# Finding the biaxial strain in the (001) plane that gives LiCl (rock salt) a target minimum direct gap

We look for the biaxial strain in the (001) plane at which LiCl (rock salt) has a minimum direct gap of 6.253 eV, within 0.010 eV, and run PBEsol calculations in the unnamed plane-wave code to find it. For this question, the data set offers runs at -2, -1, 0, +1 and +2 % and nowhere else.

Starting at 0 %, the calculation gives 6.350 eV. The result exceeds the target. To learn which way to move, we add a run at +2 % and get 6.161 eV. A linear estimate from the last two runs puts the target near +1.0 %. We run at +1 %, the closest setting available, and obtain 6.254 eV. This value falls within the tolerance of the target, so the search ends here after three runs.